The question is which of 11 crystals of space group P3m1 has a minimum optical phonon frequency of 40.4 cm⁻¹, within 5.0 cm⁻¹. I calculated the minimum optical phonon frequency for one candidate at a time, with PBEsol in Quantum ESPRESSO 7.5.

The mean atomic mass is already known for each candidate. Here it is:

<table>
<tr><th>candidate</th><th>mean atomic mass (u)</th></tr>
<tr><td>BaAlSiH</td><td>48.4</td></tr>
<tr><td>MgCdTeS</td><td>74.1</td></tr>
<tr><td>Mg2HgS3</td><td>57.6</td></tr>
<tr><td>CaZn2O3</td><td>36.5</td></tr>
<tr><td>AlGeP</td><td>43.5</td></tr>
<tr><td>Cd2AsCl</td><td>83.8</td></tr>
<tr><td>ZnSiN2</td><td>30.4</td></tr>
<tr><td>InBAsP</td><td>57.9</td></tr>
<tr><td>ZrNbCN</td><td>52.5</td></tr>
<tr><td>AlSbP2</td><td>52.7</td></tr>
<tr><td>WSiC2</td><td>59.0</td></tr>
</table>

The choice was guided by earlier results for crystals of space group P3m1. In those, a higher mean atomic mass mostly came with a lower minimum optical phonon frequency.

The first candidate is InBAsP. Its minimum optical phonon frequency comes out as 62.1 cm⁻¹. The value is too high. Next came WSiC2, with a higher mean atomic mass of 59.0 u. That gives 146.9 cm⁻¹. With WSiC2, the rule of thumb failed. Other factors besides mean atomic mass matter here. With the last result too high, Cd2AsCl is chosen next for its higher mean atomic mass of 83.8 u. Its calculation gives 26.2 cm⁻¹. That is too low. So the next candidate has a lower mean atomic mass: MgCdTeS, at 74.1 u. It gives 37.9 cm⁻¹. That matches the target of 40.4 cm⁻¹. The search ends with this crystal, after four runs.